Tuning the mean nearest-neighbour distance of CdO (rock salt) by share of Cd replaced by Mg

The task is to locate the share of Cd replaced by Mg at which CdO (rock salt) reaches a mean nearest-neighbour distance of 2.1368 Å, with a tolerance of 0.0200 Å. Calculations were done with r2SCAN in VASP 6.6.1. Only the following settings can be checked: 0, 25, 50, 75 and 100 %.

Run 1 was made at 25 % and gave 2.3192 Å. That is too high, and one run does not show which way to go. A second run at 50 % gives 2.2658 Å. Right direction, but short of the target. Going on to 75 % gives 2.1965 Å. On a linear estimate the target lies at about 97 %. Running at the nearest available setting, 100 %, yields 2.0976 Å. Between 75 % and 100 %, which are adjacent settings, the results straddle the target of 2.1368 Å. Neither falls within tolerance, so the search stops with no setting found. 100 % comes closest with 2.0976 Å, and a straight line between the two results gives roughly 90 %.